The search ran over 12 crystals that contain lead, looking for a band gap of 0.4 eV within 0.1 eV. Candidates were calculated one after another with LDA in GPAW. The structures we used had already been relaxed with PBEsol, a different method from the one used here.

The mean atomic mass of every candidate was already known and was listed as follows.

```
candidate	structure	mean atomic mass (u)
Pb2TeS	C2/m	144
Ge3Pb	P3m1	106
SiSnPb	C2/m	118
SiGePb2O8	P3	54
Pb3TeSe2	Immm	151
SnPb3Te4	R3m	156
BaTi2PbO6	P4/mmm	54
Zr2TiSnPb4O12	I4mm	68
SrHf2PbO6	P4/nbm	75
Ge2Pb3C	I-4m2	130
ZnPbSe2	P3m1	108
BaPbS2O6	P2_1/m	50
```

Earlier results for crystals that contain lead showed that those with a higher mean atomic mass mostly had a smaller band gap. We used that to guide the choice.

1. The first candidate was SnPb3Te4, and its band gap came out as 0.0 eV.
2. With the result below the target, we chose Pb2TeS, which had a lower mean atomic mass at 144 u, and got 0.4 eV.

This was the crystal we wanted, so we stopped there.